## Tuning the minimum direct gap of SrTi2PbO6 (P4mm) by pressure

The question is at which pressure the minimum direct gap of SrTi2PbO6 (P4mm) equals 2.06 eV, to within 0.01 eV. It is answered by PBE calculations carried out in GPAW. Runs are available only at the following settings: 0, 2.5, 5 and 7.5 GPa.

Run 1, at 0 GPa: 2.14 eV.
The initial run, at the outermost available setting, gave a value that is too high. One side of the range is left. 5 GPa is tried next and yields 2.06 eV.
This meets the target within the tolerance, which concludes the search.